## Finding the pressure that gives MgF2 (rutile) a chosen lattice parameter c

For MgF2 (rutile), what pressure gives a lattice parameter c of 3.08 Å within 0.01 Å? Calculations with PET-OMat-S, done in UPET 0.3.1, will tell us. Keep in mind that the search is limited to the settings 0, 2, 4 and 6 GPa, because runs can only be carried out at these.

At 0 GPa, the starting point, the calculation yields 3.10 Å.

The result so far is too high. Since pressure usually shortens the lattice parameters, the next setting should lie on the side that corrects this, so we ran 4 GPa, which gave 3.06 Å.

A straight line through the last two runs reaches the target at about 2.0 GPa. The nearest available setting is 2 GPa, which gives 3.08 Å.

The value is within the tolerance, which completes the search after three runs.